Our goal is a crystal with a density of 2.9 g/cm³, allowing 0.1 g/cm³ either way. There are 12 crystals that contain sodium to choose from, and each calculation, done with PBE in VASP 6.6.1, covers one of them. Each candidate's mean atomic mass is known in advance and listed here.

\begin{tabular}{lrr}
\hline
candidate & structure & mean atomic mass (u) \\
\hline
Na2PtO2 & Immm & 54.6 \\
NaSi2N3 & Cmc2\_1 & 20.2 \\
NaInBr4 & R-3m & 76.2 \\
CsNaF2 & P4/mmm & 48.5 \\
NaTe2O6 & Fd-3m & 41.6 \\
Na3Li2Ag3Se4 & Cm & 60.2 \\
Na4Te6CO & P-62m & 73.8 \\
Na2Al2SiSb & P4mm & 41.6 \\
Na3Sb & Fm-3m & 47.7 \\
NaLi2N3O6 & Imm2 & 14.6 \\
K2Na2PBr & P4mm & 39.2 \\
KNa3Se2 & C2/m & 44.3 \\
\hline
\end{tabular}

Among crystals that contain sodium, a higher mean atomic mass has mostly gone with a higher density in earlier results, which tells us where to look.

Our first calculation is for NaLi2N3O6, and it gives a density of 2.0 g/cm³. Since the result is too low, K2Na2PBr comes next. Its mean atomic mass of 39.2 u is higher. The calculation gives 2.1 g/cm³. This is too low, so a crystal with a higher mean atomic mass is chosen next: CsNaF2, with a mean atomic mass of 48.5 u. It gives 3.5 g/cm³. A linear estimate from the last two results suggests a mean atomic mass of roughly 44.5 u. We take KNa3Se2, whose mean atomic mass of 44.3 u is nearest, and get 2.4 g/cm³. Using a linear estimate through the last two points, we aim for a mean atomic mass of about 46.2 u. That leads us to Na3Sb, with 47.7 u, and the result is 3.0 g/cm³. This crystal meets the target, and we have found it after five runs.